At which biaxial strain in the (001) plane does the density of Si2GeC (I-42d) come to 3.918 g/cm³, within 0.009 g/cm³? Calculations with PBEsol, performed in VASP, are used to answer this. Only the following settings can be evaluated: -1, 0, +1 and +2 %.

The starting point is 0 %. The result there is 3.945 g/cm³. At this stage the result is too high. It is known that stretching a crystal usually lowers its density. The search therefore moves to +2 %, where the value is 3.860 g/cm³. The linear estimate based on the last two runs is approximately +0.6 %. The closest setting that can be used is +1 %, and it yields 3.901 g/cm³. The neighbouring settings 0 % and +1 % give results on either side of 3.918 g/cm³, and both miss the tolerance. The best available setting is therefore +1 %, with 3.901 g/cm³. On a straight line between the two results, the target corresponds to about +0.6 %.

The following table records all runs described above, in chronological order.

| strain (%) | density (g/cm³) |
|---|---|
| 0 | 3.945 |
| 2 | 3.860 |
| 1 | 3.901 |